For MoSe2 (P6_3/mmc), the biaxial strain in the (0001) plane giving a band gap of 0.754 eV, within 0.009 eV, is located through LDA calculations in CP2K. Calculations can be set up at -1.5, 0, +1.5 and +3 % and at no other settings.

Run 1 is at -1.5 %: 0.809 eV. The first run already used a setting at the end of the range, and its value came out too high. That leaves only the settings on one side of it, so the next run uses +1.5 %. It gives 0.703 eV. A linear estimate from the last two runs puts the target at about +0.1 %. The run at 0 %, the closest setting, gives 0.749 eV. That meets the target within the tolerance. The search stops here after three runs.